### LaGa3Pd2 (P6/mmm): reaching a target volume per atom by varying the biaxial strain in the (10-10) plane

Using CP2K with PBE, we search for the biaxial strain in the (10-10) plane at which the volume per atom of LaGa3Pd2 (P6/mmm) equals 19.49 Å³ to within 0.04 Å³. The settings open to us are limited to -1.2, 0, +1.2 and +2.4 %, so only these can be considered.

At +1.2 %, the first calculation yields 19.22 Å³.

The result is too low. Physics helps with the next choice here: stretching a crystal usually gives it more volume. Following this, we move to +2.4 %, which gives 19.50 Å³.

Since this falls within the tolerance, the search ends after two runs.